Looking for the pressure that puts the maximum zone-centre phonon frequency without LO shift of K3IO (Pm-3m) at 295 cm⁻¹ to within 5 cm⁻¹, using PBEsol calculations in VASP 6.6.1. The available settings are limited to 0, 2, 4 and 6 GPa, and the answer must be sought among these.

The first run, at 0 GPa, gives 214 cm⁻¹. First run was at the edge of the available settings, and the value fell short. That leaves only settings on one side to try. Running 4 GPa next: 293 cm⁻¹. That is within the tolerance, so the search stops here after two runs.